Goal: find the pressure that brings the volume per atom of NiSb (NiAs type) to 16.10 Å³, give or take 0.10 Å³. Method: WC, code: Quantum ESPRESSO. The setup allows runs at 0, 5, 10, 15 and 20 GPa and at nothing in between.

The first run, at 20 GPa, gives 15.10 Å³.

The value so far is too low. Since pressure lowers the volume per atom, the next setting to try is 10 GPa, which gives 15.88 Å³.

Drawing a straight line through the last two points puts the target near 7.2 GPa. So we go to 5 GPa, which gives 16.38 Å³.

We stop here with no setting that works. The results for 5 GPa and 10 GPa lie on either side of 16.10 Å³, and these two settings are next to each other, so there is nothing in between to try. Neither is within the tolerance. The closest is 10 GPa, giving 15.88 Å³, and a straight line between the two results crosses the target at about 7.8 GPa.